Which of 13 crystals of space group Cm has an effective electron mass of 1.654 mₑ, within 0.060 mₑ? I calculated the effective electron mass with GLLB-SC in GPAW, one candidate at a time. For the structures I relied on a prior relaxation with r2SCAN. Values of the band gap from earlier calculations are available for all candidates. They are listed here.

| candidate | band gap (eV) |
|---|---|
| ZrTi2GeO8 | 4.73 |
| ZrHf2TiO8 | 5.25 |
| Al3In2BN6 | 2.83 |
| Mg3Zn3Cd2O8 | 2.18 |
| Zn4TeSeS2 | 1.75 |
| Mg2ZnCdSeS3 | 3.76 |
| Y2SiGeO7 | 8.03 |
| Cd4TeSe2S | 1.03 |
| MgZnCd2Te4 | 2.00 |
| Zn6Se5S | 2.45 |
| MgCd3HgSe5 | 1.35 |
| Mg3ZnCd2Se3S3 | 3.22 |
| Y2Al3BN6 | 3.88 |

I relied on a trend seen in earlier results for crystals of space group Cm: where the band gap is larger, the effective electron mass is mostly larger as well. The first candidate is MgZnCd2Te4, and its effective electron mass comes out as 0.122 mₑ. Since the result is too low, the next candidate has a larger band gap. I chose ZrHf2TiO8 (5.25 eV), which gives 1.621 mₑ. I therefore take this crystal as the answer to the search, after two runs in total.